Calculations with MACE-MPA-0 in MACE 0.3.16 search 11 crystals of space group R-3m for a Debye temperature of 424.47 K, within 10.00 K. One candidate is calculated at a time. The table lists the candidates with their volume per atom. The values come from earlier calculations.

| candidate | volume per atom (Å³) |
|---|---|
| ZrHfO4 | 11.2 |
| LuSiO | 16.1 |
| Zr3Hf2Se10 | 22.0 |
| NiCu4 | 11.8 |
| Ce2AsP | 25.4 |
| Zr5Al2C3 | 16.5 |
| Ca3ZnO4 | 13.0 |
| TiMo3 | 15.9 |
| Zn2Al3GaO8 | 10.0 |
| Mg6SnO7 | 10.6 |
| Mn2GaCo4Si | 11.4 |

Earlier results for crystals of space group R-3m suggest a rule. A larger volume per atom mostly comes with a lower Debye temperature. Candidates were chosen with this in mind. First, Zr3Hf2Se10 is tried. It gives a Debye temperature of 291.19 K. This lies below the target. A smaller volume per atom is needed. LuSiO has 16.1 Å³ and gives 426.55 K. LuSiO meets the target with 426.55 K. The search took two runs.